Target: a maximum atomic spin moment of 2.858 μB for TlFeO3 (R-3c), with a tolerance of 0.007 μB. The setting to vary is the biaxial strain in the (10-10) plane, and the calculations use revTPSS in VASP 6.6.1. Structural relaxation was done beforehand, with PBE. The settings available for the runs are -3, -2, -1 and 0 %, and no others.

Run one is at 0 %. It gives 2.879 μB.

The value from the first run, made at the extreme setting, is too high. With only one direction left, we take -1 % next. The result is 2.846 μB.

Neither -1 % nor 0 % gives a result within the tolerance, although the target of 2.858 μB lies between them and they are neighbours. The better of the two is -1 % with 2.846 μB. A straight line through both results crosses the target near -0.6 %.